**Using biaxial strain in the (010) plane to adjust the band gap of ZrHf3O8 (C222)**

The goal is a band gap of 4.33 eV for ZrHf3O8 (C222), with a tolerance of 0.02 eV. We vary the biaxial strain in the (010) plane and calculate each case with PBE in CP2K. The atomic positions and cell shapes had already been relaxed with PBEsol. The present calculations start from those structures. Not every setting can be computed. The runs are limited to -1, 0, +1 and +2 %.

The first run, at +2 %, gives 4.05 eV. The opening run, at one extreme of the settings, fell short of the target. Because of this, only settings on one side are left. We try +1 % next and obtain 4.18 eV. Following the straight line through the last two runs leads to about −0.2 %. So the next run is at 0 %, which yields 4.32 eV. This meets the target of 4.33 eV within the tolerance. The search took three runs.